This search covers 9 films with (11-20) faces that contain fluorine. It looks for an electron affinity of 2.13 eV, within 0.10 eV. Each run is a PBE calculation in VASP for a single candidate. The mean nearest-neighbour distance of each candidate is known from earlier calculations. The values are listed below.

```
candidate	crystal structure	film	mean nearest-neighbour distance (Å)
NaInF4(11-20)	R-3m	5.8 Å	2.12
CsSbF6(11-20)	R-3	12.2 Å	2.08
KCaCO3F(11-20)	P-6m2	12.9 Å	1.79
NaBiF4(11-20)	R-3m	4.1 Å	2.22
RbAsF6(11-20)	R-3	3.9 Å	1.92
NaYF4(11-20)	R-3m	7.9 Å	2.21
CsLaNF(11-20)	R3m	3.9 Å	2.43
CaClF(11-20)	P6_3/mmc	5.9 Å	2.38
CsRbF2(11-20)	R-3m	4.2 Å	2.67
```

Earlier results cover films with (11-20) faces that contain fluorine. Within this group, the electron affinity is mostly smaller when the mean nearest-neighbour distance is larger. This trend guides the next choice.

The first candidate is CsLaNF(11-20). Its electron affinity comes out as 1.23 eV. The last result is too low. A crystal with a smaller mean nearest-neighbour distance is next. This is NaBiF4(11-20), with a mean nearest-neighbour distance of 2.22 Å. It gives 2.48 eV. The last result is too high. A crystal with a larger mean nearest-neighbour distance is next. This is CaClF(11-20), with a mean nearest-neighbour distance of 2.38 Å. It gives 1.88 eV. After three runs, the search is closed without a result. By the guiding rule and the values obtained, the wanted crystal should have a mean nearest-neighbour distance between 2.22 Å and 2.38 Å. No remaining candidate has a mean nearest-neighbour distance in that range. The nearest value came from CaClF(11-20), at 1.88 eV.